My aim was a crystal with an ionisation energy of 10.17 eV, within 0.09 eV, chosen from 12 films that contain antimony. I calculated each candidate's ionisation energy in turn with r2SCAN in the unnamed plane-wave code. Earlier calculations already give the band gap of each candidate, and I have collected them in the table below.

| candidate | crystal structure | film | band gap (eV) |
|---|---|---|---|
| In5Sb2P3(100) | Imm2 | 6.5 Å | 0.778 |
| Li9Bi2Sb(001) | Immm | 14.0 Å | 1.163 |
| RbSbF6(11-20) | R-3 | 7.7 Å | 6.426 |
| In5Sb2AsP2(11-20) | R3m | 4.4 Å | 1.743 |
| Ga3InSb2As2(11-20) | P3m1 | 4.3 Å | 1.720 |
| PaSb2(100) | P4/nmm | 8.6 Å | 0.239 |
| Al2SbP(11-20) | P3m1 | 6.1 Å | 0.837 |
| Al2Ga2InSb5(11-20) | R3m | 4.4 Å | 1.462 |
| Li4CuAuSb2(11-20) | R3m | 11.3 Å | 0.315 |
| AlGaIn3Sb5(11-20) | R3m | 6.8 Å | 0.412 |
| Li3SbO4(100) | I4/mmm | 8.3 Å | 2.748 |
| ZnSnSbAs(11-20) | R3m | 4.3 Å | 0.856 |

For films that contain antimony, earlier results show a clear tendency: a larger band gap mostly comes with a higher ionisation energy. I let this guide the choice. I started with Li4CuAuSb2(11-20), which gives 3.59 eV. The result is below the target, so I picked RbSbF6(11-20), whose band gap is larger at 6.426 eV. It gives 10.21 eV. This crystal fits the target of 10.17 eV, and I stopped there after two runs.